Which of 9 point defects in crystals that contain bromine has a gap between filled and empty levels of 0.41 eV, within 0.02 eV? To answer this, we calculate the gap between filled and empty levels with PBE+D3(BJ) in the unnamed plane-wave code, one candidate at a time. The following table shows the change in volume per atom of the candidates, as found in earlier calculations.

```json
[
  {"candidate": "Al2PBrCl2", "crystal structure": "P2/m", "defect": "Zr-doped, cell of 24 atoms", "change in volume (%)": 1.4},
  {"candidate": "Te6Br2O11", "crystal structure": "Cmcm", "defect": "S-doped, cell of 38 atoms", "change in volume (%)": -0.3},
  {"candidate": "Cd2BrCl3", "crystal structure": "P3m1", "defect": "O-doped, cell of 24 atoms", "change in volume (%)": -1.4},
  {"candidate": "MoTe4Br", "crystal structure": "P-1", "defect": "P-doped, cell of 24 atoms", "change in volume (%)": -2.4},
  {"candidate": "ZrHfBr8", "crystal structure": "P2", "defect": "Se-doped, cell of 40 atoms", "change in volume (%)": -0.1},
  {"candidate": "Ir2Br3Cl3", "crystal structure": "Pm", "defect": "Se-doped, cell of 32 atoms", "change in volume (%)": 0.0},
  {"candidate": "Ti2BrN2Cl", "crystal structure": "Pmm2", "defect": "S-doped, cell of 24 atoms", "change in volume (%)": -0.9},
  {"candidate": "NaLiNb2Br12", "crystal structure": "Pc", "defect": "S-doped, cell of 32 atoms", "change in volume (%)": 0.3},
  {"candidate": "VBrCl", "crystal structure": "Cm", "defect": "Se-doped, cell of 36 atoms", "change in volume (%)": -0.6}
]
```

Since earlier results for point defects in crystals that contain bromine show that a larger change in volume per atom mostly goes with a larger gap between filled and empty levels, we can use the change in volume per atom to guide the choice. The first candidate is P-doped MoTe4Br, with a gap between filled and empty levels of 0.00 eV. As the value falls short of the target, a crystal with a larger change in volume per atom is chosen next. This is Se-doped Ir2Br3Cl3, at 0.0 %, and the result is 0.47 eV. Joining the last two results with a straight line points to a change in volume per atom near -0.3 %. The closest remaining candidate is S-doped Te6Br2O11, at -0.3 %, which yields 0.42 eV. This crystal therefore meets the target, and the search stops after three runs.